# Searching crystals that contain molybdenum for a target band gap

Candidates: 11 crystals that contain molybdenum. Wanted: a band gap of 1.07 eV, tolerance 0.07 eV. The band gap is computed candidate by candidate with WC in GPAW. The input structures had been relaxed with r2SCAN first. Candidates and their known mean atomic mass:

```
candidate   structure  mean atomic mass (u)
Mo5SiB2        I4/mcm                  66.2
WMoO6            Cmm2                  47.0
BaMoS4         I4_1/a                  60.3
CsFeMo2O8       P-3m1                  42.4
BaMoSe4        I4_1/a                  91.5
HfAlGaMoO8         Cm                  41.6
WMoP3N             Cm                  64.5
IrMo            P-3m1                 144.1
BaMoO4         I4_1/a                  49.5
NiRuMo           C2/m                  85.2
WMoAsP3            Cm                  74.6
```

The search relies on earlier results for crystals that contain molybdenum. In these, the band gap is mostly smaller where the mean atomic mass is higher.

First: WMoP3N. Result: 0.00 eV. The value is too low, so the search moves to a lower mean atomic mass. HfAlGaMoO8 has 41.6 u, and its result is 1.67 eV. A straight line through the last two results puts the target at a mean atomic mass of about 49.8 u. BaMoO4 comes nearest among those left, at 49.5 u. It gives 3.97 eV. The rule of thumb fails for BaMoO4. Other factors besides the mean atomic mass matter. The search continues. As the result is above the target, the next candidate should have a higher mean atomic mass. BaMoS4, at 60.3 u, comes out at 1.04 eV. This crystal fits. The search is complete after four runs.